## Search over thickness of a hydrogen-capped film with (111) faces for a target minimum direct gap in Si (diamond)

For Si (diamond), the goal is a minimum direct gap of 2.302 eV within 0.010 eV, and the thickness of a hydrogen-capped film with (111) faces that gives it is sought through HSE06 calculations in Quantum ESPRESSO 7.5. Structures used here come from an earlier relaxation with PBE. The available settings were limited to 9.5, 12.6, 15.8 and 18.9 Å.

At 12.6 Å, the first run yields 2.390 eV.

The result lies above the target. To find out which way to move, the next run is made at 18.9 Å, which gives 2.295 eV.

This is within the tolerance, and the search ends after two runs.